Dependence of the lattice parameter c of TaNbC2 (P-6) on pressure

The question is at which pressure the lattice parameter c of TaNbC2 (P-6) comes to 5.920 Å to within 0.003 Å. It is answered by calculations with PET-OMat-S in UPET. Only the settings 0, 2.5, 5, 7.5 and 10 GPa are available for the calculations.

Run 1, at 5 GPa, gives 5.948 Å. The current result is too high. It is known that pressure usually shortens the lattice parameters, so the search moves to 10 GPa, where the value is 5.922 Å. The result agrees with the target of 5.920 Å to within the tolerance, so the search is complete after two runs.